Finding the share of Lu replaced by Sc that gives Lu3TaO7 (C222_1) a target density

We determine the share of Lu replaced by Sc at which Lu3TaO7 (C222_1) has a density of 8.5 g/cm³. The tolerance is 0.2 g/cm³. Calculations use PBEsol as implemented in VASP. Calculations are available only at 0, 33.3, 66.7, 83.3 and 100 %.

We start at 83.3 %. This gives 6.4 g/cm³.

The result lies below the target. A second run at 100 % is needed to find the direction. It yields 5.6 g/cm³.

A straight line through the last two runs reaches the target near 39 %. The nearest available setting is 33.3 %. It gives 8.5 g/cm³.

The target, 8.5 g/cm³, is thus met within the tolerance. In total the search took three runs.